For Nb2WC3 (P-3m1), the biaxial strain in the (0001) plane is varied until the calculated strain normal to the plane equals -1.570 % within 0.200 %. All runs use PET-OMAD-S in UPET. Calculations are available only at the settings -2, -1, +1 and +2 %.

The first run, at -1 %, gives 1.188 %. At this stage the value was too high. It is known that a crystal that is stretched in a plane usually gets thinner across it. The search therefore turned to +2 %, and the result was -2.230 %. A linear estimate from the last two results places the target near +1.4 %. The closest setting that can be used is +1 %, and it yields -1.152 %. No available setting meets the tolerance. The settings +1 % and +2 % are neighbours, and the target of -1.570 % lies between their results, but neither result is close enough. The closer of the two is +1 %, with -1.152 %. A straight line between the two results reaches the target at about +1.4 %.